The target is a maximum zone-centre phonon frequency without LO shift of 303.75 cm⁻¹, with a tolerance of 20.00 cm⁻¹, among 9 crystals of four elements. Each candidate is calculated separately with SevenNet-0 in SevenNet. Earlier calculations already provide the volume per atom of all candidates:

| candidate | volume per atom (Å³) |
|---|---|
| Au2HgSiTe4 (I-42m) | 32.011 |
| Li2TaBiO6 (R3) | 11.468 |
| CaMoSnO6 (P312) | 13.797 |
| HfSn2Pb3O9 (Cmmm) | 14.177 |
| Ti3TaCN3 (P-6m2) | 11.806 |
| GaInB2N4 (Cm) | 9.473 |
| Cs2CuAsBr6 (Fm-3m) | 32.082 |
| La3Fe4Ir4B6 (Fmm2) | 13.430 |
| Ta2VRu3Si3 (Amm2) | 14.596 |

For crystals of four elements, earlier results link a larger volume per atom to a lower maximum zone-centre phonon frequency without LO shift in most cases. This is used to pick the next candidate.

Starting with HfSn2Pb3O9, the calculated maximum zone-centre phonon frequency without LO shift is 769.50 cm⁻¹. The result is above the target, so I moved to a crystal with a larger volume per atom, namely Cs2CuAsBr6 at 32.082 Å³. It gives 159.96 cm⁻¹. Since the value falls short, a candidate with a smaller volume per atom comes next. That is Au2HgSiTe4 (32.011 Å³), which gives 294.52 cm⁻¹. This is close enough to 303.75 cm⁻¹, and the search ends here after three runs.